**A target volume per atom among crystals that contain sulfur**

Among 9 crystals that contain sulfur, we look for one with a volume per atom of 20.880 Å³ within 0.300 Å³, calculating the volume per atom with PET-MAD-S 1.6 in UPET for one candidate at a time.

For all candidates, the mean atomic mass is known in advance, as the following table shows.

| candidate | structure | mean atomic mass (u) |
|---|---|---|
| Sn3Se2S | Cmcm | 91.0 |
| Hg2TeS | P3m1 | 140.2 |
| Ca4S3O | Pm-3m | 34.1 |
| TaVS5 | Pm | 56.0 |
| CuAsS2 | Pnma | 50.6 |
| HgSnPb3S5 | I4mm | 110.1 |
| CdZnS2 | Pmc2_1 | 60.5 |
| ScInAu2S4 | P222_1 | 85.2 |
| GaInTeS2 | Imm2 | 75.3 |

Earlier results establish a rule that holds for crystals that contain sulfur: the mean atomic mass and the volume per atom mostly rise together. This rule steers the search.

1. We calculate CdZnS2 first and obtain 22.301 Å³.
2. Since the result is too high, the next candidate has a lower mean atomic mass. We choose TaVS5 (56.0 u) and obtain 20.886 Å³.

This crystal meets the target of 20.880 Å³, and the search stops.